A surface energy of 1.0 J/m², within 0.1 J/m², was sought among 12 films that contain nickel by calculating one candidate at a time with PBE in GPAW. For each candidate, the mean nearest-neighbour distance is known from previous calculations and is shown in the table below.

```
candidate,crystal structure,film,mean nearest-neighbour distance (Å)
NiPtSi(110),half-Heusler,3.9 Å,2.3725
Al5Ni(100),C2/m,13.3 Å,2.5946
CoNiMo2(110),Pmmm,6.5 Å,2.5655
NiRuGe2(100),P2_1,4.8 Å,2.4287
Al3Ni2(0001),P-3m1,19.7 Å,2.4392
Co2NiSi6(100),Immm,3.8 Å,2.3035
CoNiGe2(010),Pmc2_1,17.8 Å,2.3350
NiPdBi2(10-10),P-3m1,14.7 Å,2.7186
NiPdGe2(100),Pmn2_1,3.6 Å,2.4756
CoNiSiGe(010),Pmn2_1,10.6 Å,2.3252
NiCu2Sn(001),Cmcm,6.5 Å,2.6125
Ni2Cu5(100),C2/m,7.9 Å,2.4677
```

The selection was guided by earlier results for films that contain nickel, in which a larger mean nearest-neighbour distance is mostly accompanied by a lower surface energy.

1. The calculation for Ni2Cu5(100), taken first, gave 1.9 J/m².
2. The target having been exceeded, NiPdBi2(10-10) was chosen for its larger mean nearest-neighbour distance of 2.7186 Å. Its calculation gave 0.6 J/m².
3. According to a linear estimate, a mean nearest-neighbour distance of about 2.6414 Å is required. The nearest candidate left is NiCu2Sn(001), at 2.6125 Å, which gave 1.0 J/m².

The search was accordingly concluded, this crystal being the one that was looked for.